This search looks for a crystal with a minimum direct gap of 1.073 eV, within 0.050 eV, among 12 crystals of two elements. Each candidate is calculated separately with LDA (VWN) as implemented in FLEUR MaX-R8.1. Geometries were taken from a prior relaxation with r2SCAN+D3(BJ).

The following table lists the mean atomic mass, already known, for each candidate.

| candidate | mean atomic mass (u) |
|---|---|
| AlTe (R-3m) | 77 |
| ZnSe (zinc blende) | 72 |
| SiS2 (CdI2 type) | 31 |
| ZrS2 (R-3m) | 52 |
| BeCl2 (fluorite) | 27 |
| CuI (zinc blende) | 95 |
| TeI2 (rutile) | 127 |
| WS2 (P6_3/mmc) | 83 |
| BeBr2 (Ibam) | 56 |
| Bi2S3 (R-3m) | 103 |
| SnSe2 (CdI2 type) | 92 |
| ZrSe2 (P2_1/c) | 83 |

Among crystals of two elements, a higher mean atomic mass has in earlier results mostly gone with a smaller minimum direct gap, and the choice is made accordingly.

The search begins with BeCl2, which gives 1.886 eV.

As the result lies above the target, ZrS2 is chosen next for its higher mean atomic mass of 52 u. It yields 1.377 eV.

The last two results, taken on a straight line, reach the target at a mean atomic mass of approximately 67 u. The candidate closest to this value is ZnSe (72 u), for which the result is 1.106 eV.

This lies within the tolerance, which identifies this crystal as the one sought.